**Search over the pressure for a specified density in GeSnTeS (P4/mmm)**

The aim here is to find the pressure at which GeSnTeS (P4/mmm) has a density of 5.748 g/cm³, within 0.030 g/cm³, using r2SCAN calculations in GPAW. Runs are possible at 0, 2, 4 and 8 GPa and at no other setting.

At 0 GPa, the initial run yields 5.565 g/cm³. At this point the result is too low. It is known that pressure raises the density, so the search moves to 2 GPa, obtaining 5.763 g/cm³. This meets the target of 5.748 g/cm³ within the tolerance, which concludes the search.